The task is to find a crystal with an effective hole mass of 0.36 mₑ among 8 crystals that contain selenium. A result within 0.01 mₑ counts. We run PBEsol+U in VASP, one candidate at a time. Before these calculations, each structure was relaxed with r2SCAN. Before we start, here is the band gap of each candidate, taken from earlier calculations.

```
candidate           band gap (eV)
Zn2Cd4Se3S3 (P3m1)            0.7
MgZnSeS (P3m1)                2.1
Mn2Cd4Se3S3 (P3m1)            0.5
Cd2SeS (R3m)                  0.6
Mg2Cd4Se3S3 (P3m1)            1.0
Zn2BeSe2S (P3m1)              2.1
Zn2SeS (R3m)                  1.8
Mg2SeS (R3m)                  2.6
```

For crystals that contain selenium, past results show a trend. When the band gap is larger, the effective hole mass is mostly larger as well. We let this guide the search.

Our first calculation is for Mn2Cd4Se3S3. It gives 0.33 mₑ. Since the value is too low, a crystal with a larger band gap is chosen next. This is Cd2SeS, with 0.6 eV, and it gives 0.20 mₑ. Against expectation, Cd2SeS moved us away from the target. The band gap does not settle everything. We continue the search. With the result below the target, the search moved to Zn2SeS, whose band gap is larger at 1.8 eV, and obtained 0.35 mₑ. So this is the crystal that matches the target of 0.36 mₑ. The search ends.